**A target density among crystals of space group P3m1 that contain selenium**

This section looks for a crystal among 13 crystals of space group P3m1 that contain selenium whose density is 6.26 g/cm³, give or take 0.08 g/cm³. Candidates are calculated one by one with PBE in the unnamed plane-wave code. For guidance, the table below gives the known mean atomic mass of every candidate.

| candidate | mean atomic mass (u) |
|---|---|
| Zn2CdSe3 | 80 |
| MgCd2Se3 | 81 |
| ZnBe2Se3 | 53 |
| Si3Bi2TeSe2 | 98 |
| Mg5CdSe6 | 59 |
| Be3TeSe2 | 52 |
| Cd3Se2S | 88 |
| Zn3Se2S | 64 |
| MgZn3Se3S | 61 |
| GaInSeS4 | 56 |
| Mg4Se | 35 |
| Si2Sb5Se | 93 |
| InSbSeS2 | 76 |

For crystals of space group P3m1 that contain selenium, a higher mean atomic mass has mostly gone along with a higher density in earlier results. That trend guides which candidate to try. We begin with Zn2CdSe3, whose density comes out as 5.20 g/cm³. Too low, so a higher mean atomic mass is called for. The next choice is Si3Bi2TeSe2, at 98 u, and it yields 6.21 g/cm³. It therefore matches the target of 6.26 g/cm³, and the search is complete.